Search among crystals that contain aluminium for a given volume per atom

The target was a volume per atom of 27.5 Å³, within 0.7 Å³, among 12 crystals that contain aluminium. Each candidate was calculated separately with MACE-MPA-0 in MACE 0.3.16.

The known values of mean atomic mass for the candidates were:

| candidate | mean atomic mass (u) |
|---|---|
| AlGaAu2S4 (I-4) | 77 |
| Al2CoNi (Heusler) | 43 |
| Al7BSb4As4 (Pm) | 62 |
| AlGaSe3 (Cm) | 67 |
| Al5SbAs4 (Cm) | 56 |
| MgAl2O4 (Imma) | 20 |
| AlInAg2Se4 (Aem2) | 84 |
| Al2GaIn2Sb5 (Imm2) | 96 |
| AlGa3In4P8 (P3m1) | 59 |
| TiAlN2 (P4/nmm) | 26 |
| YAl2Cu3O6 (C2/m) | 36 |
| HfAl2GeO6 (P4/mmm) | 40 |

Among crystals that contain aluminium, a higher mean atomic mass had mostly gone with a larger volume per atom in earlier results, and the candidates were chosen accordingly.

HfAl2GeO6 was calculated first and gave 10.0 Å³. This was too low, so a crystal with a higher mean atomic mass came next: Al2GaIn2Sb5, with 96 u. It gave 32.2 Å³. From the last two results, a straight line gave a mean atomic mass of roughly 84 u for the target. AlInAg2Se4, with 84 u, was nearest among those left and gave 27.4 Å³. This crystal met the tolerance, and the search stopped after three runs.